### Step by step: reaching a chosen lattice parameter a in NaMo6Se8 (R-3) by changing the pressure

Here we search for the pressure that gives NaMo6Se8 (R-3) a lattice parameter a of 9.0881 Å, with a tolerance of 0.0200 Å, by running GFN1-xTB calculations in tblite. Runs are available at 0, 2, 4 and 8 GPa and at no other settings.

A first calculation at 0 GPa yields 9.5306 Å. The result is too high, and pressure usually shortens the lattice parameters. Following that, we choose 4 GPa for the next run and obtain 9.2818 Å.

Drawing a straight line through the last two results, we expect the target near 7.1 GPa. We run at 8 GPa, the closest setting we can use, and get 9.1000 Å. This is within the tolerance of the target, so the search ends here after three runs.